Using LDA in the unnamed code, I searched for the biaxial strain in the plane normal to [001] at which MgO (rock salt) has a band gap of 4.79 eV, within 0.03 eV. Settings other than -3, -2.5, -2, -1.5, -1, 0, +0.5, +1.5, +2, +2.5 and +3 % could not be run, so only those values are covered.

I began at 0 % and got 5.03 eV.

That is too high, and one run doesn't show which way to go, so the second run is at +0.5 %. It gives 4.96 eV.

The last two results, joined by a straight line, hit the target at roughly +1.71 %. So next is +1.5 %, giving 4.80 eV.

That is within tolerance of the target, so the search stops here.